I looked for the biaxial strain in the (110) plane at which the density of Sr2TiRuO6 (P4/mmm) reaches 5.65 g/cm³, within 0.01 g/cm³, by calculating it with CHGNet 0.3.0 in the chgnet package. Only -3, -2, -1 and 0 % can be used as settings.

I started at 0 %, which gives 5.61 g/cm³. I found the value to be too low. As stretching a crystal usually lowers its density, the next setting to try was -2 %, and it gave 5.73 g/cm³. A straight line through the last two runs reaches the target at about -0.7 %. The nearest available setting is -1 %, which gives 5.67 g/cm³. Since the target of 5.65 g/cm³ lies between the results of the adjacent settings -1 % and 0 %, and neither is within the tolerance, the search stops here without a match. I take -1 % as the closest setting (5.67 g/cm³). A linear estimate puts the target at about -0.7 %.